Runs with PBEsol in VASP 6.6.1 are used to locate the strain along [001] under uniaxial stress at which the uniaxial stress of ZnInPt (Imma) equals −1.06 GPa, within 0.20 GPa. Settings that can be run are limited to -2.4, -1.2, +1.2 and +2.4 %.

First run at −2.4 %: −2.19 GPa. With the value too low, +1.2 % is taken next, since more stretching needs more tensile stress. Obtained: 0.92 GPa. From a linear estimate through the last two points, the target lies at about −1.1 %. The nearest setting available is −1.2 %, which gives −0.95 GPa. That meets the target −1.06 GPa within tolerance. Search stopped after three runs.